At what biaxial strain in the (0001) plane does the volume per atom of LuBO3 (R-3c) reach 11.41 Å³, within 0.02 Å³? Calculations with PBE+D3(BJ) in CP2K 2026.2 were used to find out. Calculations are available only at the following settings: -2, -1, 0, +1 and +2 %.

The search begins at -1 %, which gives 11.32 Å³. The value so far is too low. Since stretching a crystal usually gives it more volume, the next setting to try is 0 %, which gives 11.41 Å³. This is within the tolerance of the target, so the search stops here after two runs.